## Finding the pressure that gives Si2GeSn3N8 (Cm) a chosen mean nearest-neighbour distance

The question is: what pressure brings the mean nearest-neighbour distance of Si2GeSn3N8 (Cm) to 1.9052 Å, to within 0.0010 Å? The calculations use r2SCAN in the unnamed code. The available settings are 0, 2.5, 5 and 10 GPa. Values between them cannot be run.

The first setting tried is 0 GPa, which gives 1.9116 Å. The next run uses 2.5 GPa and gives 1.9053 Å. This choice follows from two facts: the value so far is too high, and pressure usually brings the atoms closer together. This meets the target: at 2.5 GPa, the result is 1.9053 Å.